### On the biaxial strain in the (100) plane required for a given band gap of GeS (Pnma)

Calculations with rev-vdW-DF2, performed in VASP, are used to determine the biaxial strain in the (100) plane at which GeS (Pnma) attains a band gap of 0.54 eV, to within 0.04 eV. The set of settings at which calculations were possible is limited to -2.4, -1.2, 0, +1.2 and +2.4 %.

At 0 %, the initial run yields 1.08 eV. The value lies above the target. To establish the direction in which to proceed, a second run is made at -2.4 %, with the result 0.53 eV. The target is thus reached within the tolerance, and the search ends here.